## Setting the mean nearest-neighbour distance of FeS (single layer) by share of S replaced by Se

The question is at which share of S replaced by Se the mean nearest-neighbour distance of FeS (single layer) reaches 2.178 Å, within 0.006 Å. I answered it with PBE calculations in CP2K. The runs are limited to 0, 25, 50, 75 and 100 %.

I started at 50 %. That gives 2.207 Å.

That is too high. One run doesn't show which way to go, so I made a second one at 25 %. It gives 2.190 Å.

A linear estimate through the last two runs points to about 7 %. 0 % is the nearest setting available, and it gives 2.176 Å.

That result meets the target within the tolerance. No further runs are needed.

Here are all the runs, in the order I made them.

| share replaced (%) | mean nearest-neighbour distance (Å) |
|---|---|
| 50 | 2.207 |
| 25 | 2.190 |
| 0 | 2.176 |